We have 13 crystals of space group Cmmm and want one whose Debye temperature is 273.3 K, plus or minus 20.0 K. One candidate at a time, we calculate it with MACE-MPA-0 in MACE.

So before starting, here is the mean nearest-neighbour distance of each candidate, as found in earlier calculations.

| candidate | mean nearest-neighbour distance (Å) |
|---|---|
| NaLaHf2O6 | 2.17 |
| SrPd3Pt2 | 2.78 |
| Co3Cu | 2.49 |
| TaCrO4 | 2.00 |
| NbW3Si8 | 2.62 |
| Ti2Cr2CN3 | 2.01 |
| AgMo | 2.67 |
| TiTa2NbO8 | 2.01 |
| WMo2O9 | 1.93 |
| V4CN3 | 2.02 |
| Ba2SrZr2SnO9 | 2.26 |
| NbReW | 2.71 |
| HfTaO4 | 2.06 |

Among crystals of space group Cmmm, a larger mean nearest-neighbour distance has mostly gone with a lower Debye temperature in earlier results, so we can use the mean nearest-neighbour distance as a guide. The first candidate is NbReW, which gives 381.7 K. We're over the target, so the next candidate should have a larger mean nearest-neighbour distance. SrPd3Pt2 has 2.78 Å, and it comes out at 258.6 K. That is within the tolerance, so this crystal is the one we were looking for, found after two runs.